We want the mean nearest-neighbour distance of Co2MoB4 (Immm) to be 1.97 Å, within 0.01 Å, and vary the biaxial strain in the (010) plane to get there. The calculations use PBEsol in GPAW. Only the following settings can be run: -3, -1.5, 0, +1.5 and +3 %.

We start at 0 % and obtain 1.93 Å. The value so far is too low. Since stretching a crystal usually moves its atoms apart, the next setting should lie on the side that corrects this, so the next run uses +3 %. It gives 1.97 Å. With this, the target 1.97 Å is met within the tolerance. The search is complete.